The task is to find, among 11 silicon-doped crystals, one with a substitution energy of −1.4 eV (within 0.1 eV). Candidates are calculated one by one using PBE in the unnamed plane-wave code.

For reference, the table below gives the change in volume per atom of the candidates, taken from earlier calculations.

| candidate | crystal structure | defect | change in volume (%) |
|---|---|---|---|
| ZrHfAl4C5 | R3m | Si-doped, cell of 33 atoms | 3.026 |
| AlGaIn2P4 | P3m1 | Si-doped, cell of 32 atoms | −0.261 |
| Zr3CN2 | C2/m | Si-doped, cell of 24 atoms | 4.117 |
| Co2NiS4 | I4_1/amd | Si-doped, cell of 28 atoms | 1.333 |
| NaSnP | Cmc2_1 | Si-doped, +1% biaxial strain in the (10-10) plane, cell of 24 atoms | 1.396 |
| Ga4Sb2AsP | Pm | Si-doped, cell of 32 atoms | 0.125 |
| Al2Ga2AsPN2 | P2 | Si-doped, cell of 32 atoms | 0.341 |
| AlB2P3 | Cmc2_1 | Si-doped, cell of 72 atoms | −0.399 |
| AlCu | C2/m | Si-doped, cell of 30 atoms | −0.286 |
| Ge3C5 | P-43m | Si-doped, cell of 64 atoms | −0.461 |
| Mg2As2O7 | C2/m | Si-doped, cell of 33 atoms | −1.069 |

We can use a trend seen before in silicon-doped crystals: a larger change in volume per atom mostly comes with a higher substitution energy. It points to the next candidate.

Candidate one is Si-doped Ga4Sb2AsP, which gives 1.0 eV. That is too high, so next is a crystal with a smaller change in volume per atom. This is Si-doped Mg2As2O7, at −1.069 %, and it gives −2.7 eV. Drawing a straight line through the last two results, the target should lie near a change in volume per atom of −0.649 %. The closest remaining candidate is Si-doped Ge3C5 (−0.461 %), which gave −1.4 eV. This crystal meets the target, and we stop.